## Locating a desired Debye temperature among crystals of three elements

Among 12 crystals of three elements, one with a Debye temperature of 442.5 K, within 20.0 K, was searched for by calculating candidates one by one with PET-OMAD-S in UPET 0.3.1.

Known values of the mean atomic mass for all candidates are given in the following table.

```
candidate,structure,mean atomic mass (u)
Ta3NbN4,C2,86
ZrHfSi4,F222,64
ZrNb3C4,Pm-3m,52
TiNbSi4,F222,42
MgZn2Te3,I-4m2,90
AlGaF6,R-3,26
BaAgBi,P6_3/mmc,151
GaB4As5,Cm,49
ZnCd4Te5,R3m,115
V6SiAs,Pm-3,51
CdHg2Te3,I-4m2,149
NaScS2,R-3m,33
```

In earlier results for crystals of three elements, those with a higher mean atomic mass were mostly found to have a lower Debye temperature, and the candidates were selected accordingly.

With GaB4As5 as the first candidate, the Debye temperature is 528.4 K. Next, ZrHfSi4 was chosen for its higher mean atomic mass of 64 u, since the previous value was too high. It yields 459.6 K. With this result within the tolerance, the crystal meets the target of 442.5 K, and no further candidates were examined.